Which of these 11 crystals of three elements has a density of 5.632 g/cm³, within 0.100 g/cm³? We calculate the density one candidate at a time with PET-OMat-S+D3(BJ) in UPET.

Here is the mean atomic mass of each candidate, which we already know:

| candidate | mean atomic mass (u) |
|---|---|
| MgHgS2 (P-4m2) | 72 |
| TiGeC2 (P6_3mc) | 36 |
| LaLuSe3 (Pnma) | 110 |
| AlGaO3 (R3m) | 29 |
| ZrHfSe4 (P2/m) | 98 |
| MgTi2O5 (Cmcm) | 25 |
| Cd3Te2Se (P3m1) | 112 |
| NaRuO2 (R-3m) | 39 |
| Zr2I3Br3 (Pm) | 100 |
| Li3InN2 (I4_1/amd) | 27 |
| BiSb3Te6 (Pm) | 134 |

Previous calculations on crystals of three elements show a pattern: where the mean atomic mass is higher, the density is mostly higher as well. This steers our choice.

1. We began with AlGaO3, whose density comes out at 4.591 g/cm³.
2. The result is below the target, so the next pick has a higher mean atomic mass. That is MgHgS2, with 72 u, and it gives 5.005 g/cm³.
3. Too low. Going to a higher mean atomic mass, we tried Zr2I3Br3 (100 u) and got 4.965 g/cm³.
4. The rule of thumb did not hold for Zr2I3Br3, whose result is further from the target. Other factors besides the mean atomic mass play a part, so we keep going. To bring the value up to the target, we chose a crystal with a higher mean atomic mass, namely BiSb3Te6 at 134 u. The result is 6.857 g/cm³.
5. A linear estimate from the last two results points to a mean atomic mass near 112 u. The nearest remaining candidate is Cd3Te2Se (112 u), which gives 5.694 g/cm³.

That matches the target of 5.632 g/cm³, so this crystal is our answer and the search is done.